**Finding the thickness of a film with (100) faces that gives TiW (Cmmm) a target mean nearest-neighbour distance**

The question is at which thickness of a film with (100) faces the mean nearest-neighbour distance of TiW (Cmmm) reaches 2.627 Å, within 0.002 Å. I approached it with SevenNet-l3i5 calculations in SevenNet 0.13.0. It should be said that the calculations are restricted to 6.3, 7.8, 9.4 and 11 Å.

At 11 Å, the calculation gives 2.673 Å. Since the starting point was an extreme setting and the result was too high, the search can only move in one direction. The next candidate is 7.8 Å, and it yields 2.653 Å. That moved toward the target without reaching it. Continuing in the same direction to 6.3 Å gave 2.626 Å. This meets the target within the tolerance. The search is complete after three runs.